Among 9 tantalum vacancies, a crystal with a defect formation energy of 3.120 eV, within 0.500 eV, is sought. The candidates are calculated individually with MACE-MPA-0 in MACE. For each candidate, the outward shift of the neighbours has already been calculated. These values are as follows.

```
candidate  crystal structure                                                                 defect  mean outward shift of neighbours (Å)
TaCo3             Cu3Au type                                           Ta vacancy, cell of 31 atoms                                 -0.06
Ta3NbSiC3               Immm                    Ta vacancy (next to 5 C and 1 Si), cell of 31 atoms                                 -0.49
TaC                   I4/mmm  Ta vacancy, −1.6% biaxial strain in the (001) plane, cell of 31 atoms                                  0.03
LuScTa2O8                 C2                             Ta vacancy (site 1 of 2), cell of 23 atoms                                  0.29
TiTaNb2C4               P2/m                                           Ta vacancy, cell of 31 atoms                                  0.06
TaNb2N3                P-6m2                                           Ta vacancy, cell of 23 atoms                                  0.06
HfTa2C3                P-3m1                                           Ta vacancy, cell of 23 atoms                                  0.07
TaInO4                  P2/c                                           Ta vacancy, cell of 23 atoms                                  0.18
Ta2Ag                   Cmmm                            Ta vacancy (14-fold site), cell of 35 atoms                                 -0.05
```

Among tantalum vacancies, a larger outward shift of the neighbours has in earlier results mostly gone together with a higher defect formation energy. The search makes use of this tendency. For the first candidate, the Ta vacancy in TaInO4, the defect formation energy comes out as 17.414 eV. The last value being too high, the Ta vacancy in Ta3NbSiC3 follows, with a smaller outward shift of the neighbours of -0.49 Å. It returns 2.012 eV. The last value being too low, the Ta vacancy in TaCo3 follows, with a larger outward shift of the neighbours of -0.06 Å. It returns 3.102 eV. The result for the Ta vacancy in TaCo3, 3.102 eV, is within tolerance, completing the search after three runs.